### Strain along [001] under uniaxial stress as a control parameter for the mean nearest-neighbour distance of ScAlInN3 (Imm2)

At which strain along [001] under uniaxial stress does ScAlInN3 (Imm2) reach a mean nearest-neighbour distance of 2.1200 Å, within 0.0004 Å? We determine this by SevenNet-l3i5+D3(BJ) calculations with SevenNet 0.13.0. For this question, only the settings 0, +0.8, +1.6 and +2.4 % are open to us in the runs.

We begin with 0 %, which yields 2.1139 Å.

Known from physics: stretching a crystal usually moves its atoms apart. With the current value too low, the search moves to +1.6 % and obtains 2.1202 Å.

That is close enough to the target, and no further run is needed.